The task is to find a crystal among 11 crystals that contain cadmium whose Grüneisen parameter is 0.33. A deviation of 0.07 is allowed. We calculate one candidate after another with PBEsol in VASP 6.6.1.

For each candidate, the shear modulus is already known from previous calculations. The table collects them.

\begin{tabular}{lrr}
\hline
candidate & structure & shear modulus (GPa) \\
\hline
CdO & P4\_2/mnm & 13.48 \\
Cd2SeS & P-4m2 & 16.39 \\
Cd3HgTe4 & P-43m & 13.89 \\
BeCdTeSe & Pmm2 & 24.03 \\
Cd3HgS4 & Cm & 16.74 \\
ZrCdO3 & R-3 & 45.83 \\
MgCdTe2 & P3m1 & 12.29 \\
CdHgTeSe & Pmm2 & 14.00 \\
CdPb3S4 & R-3m & 26.76 \\
LaCd & CsCl type & 18.57 \\
CdPb2S3 & P-3m1 & 26.50 \\
\hline
\end{tabular}

For crystals that contain cadmium, earlier results link two properties. A higher shear modulus mostly comes with a larger Grüneisen parameter. We pick candidates with this in mind.

Cd2SeS is calculated first. Its Grüneisen parameter is 0.46. The last result is too high. We therefore try CdHgTeSe, whose shear modulus of 14.00 GPa is lower. This gives 0.43. This is too high. So we pick a crystal with a lower shear modulus: MgCdTe2, with 12.29 GPa. It gives 0.38. With 0.38, MgCdTe2 hits the target. The search ends after three runs.